Among 11 crystals that contain aluminium, I searched for one whose band gap is 0.54 eV to within 0.09 eV. Each candidate was calculated separately with LDA in GPAW. All structures used here had first been relaxed with r2SCAN.

The candidates and their known mean atomic mass are as follows.

<table>
<tr><th>candidate</th><th>structure</th><th>mean atomic mass (u)</th></tr>
<tr><td>Zn2AlIn3O8</td><td>R-3m</td><td>45.0</td></tr>
<tr><td>LuAlGa2S6</td><td>R3</td><td>53.4</td></tr>
<tr><td>La3TiAl2O9</td><td>Cmmm</td><td>44.2</td></tr>
<tr><td>ZnAlInO4</td><td>Imma</td><td>38.7</td></tr>
<tr><td>Ti2Al2RhIrRu2</td><td>I4mm</td><td>80.9</td></tr>
<tr><td>Al6SbAs2P3</td><td>Cm</td><td>43.9</td></tr>
<tr><td>Al2GaAuSb4</td><td>Cm</td><td>101.0</td></tr>
<tr><td>Al2SiGeO7</td><td>Cm</td><td>24.2</td></tr>
<tr><td>Al2InBiP2</td><td>Cm</td><td>73.3</td></tr>
<tr><td>AlFeBi2O6</td><td>R3</td><td>59.7</td></tr>
<tr><td>TiAlPt</td><td>P6_3/mmc</td><td>90.0</td></tr>
</table>

I guide the choice by a trend seen in earlier results for crystals that contain aluminium: those with a higher mean atomic mass mostly have a smaller band gap. I started with ZnAlInO4 and obtained 2.13 eV. Since the value exceeds the target, I took Al2InBiP2, whose mean atomic mass is higher at 73.3 u. The result was 0.35 eV. The result is below the target. Next came LuAlGa2S6, with a lower mean atomic mass of 53.4 u, which gave 1.08 eV. By a linear estimate from the last two results, the target corresponds to a mean atomic mass near 68.1 u. The closest candidate left is AlFeBi2O6, at 59.7 u. It gave 0.58 eV. That matches the target of 0.54 eV within the tolerance, so this is the crystal I was after.